The question is at which pressure the volume per atom of HfSiO4 (I4_1md) reaches 9.72 Å³, within 0.03 Å³. Calculations with r2SCAN in VASP answer it. The set of accessible settings is limited to 0, 5, 10, 15 and 20 GPa.

Run 1: 0 GPa. Result: 10.12 Å³. The current value is too high. It is known that pressure lowers the volume per atom. The next setting is chosen on that basis. The run uses 10 GPa. It gives 9.73 Å³. The target of 9.72 Å³ is met within the tolerance. The search stops here.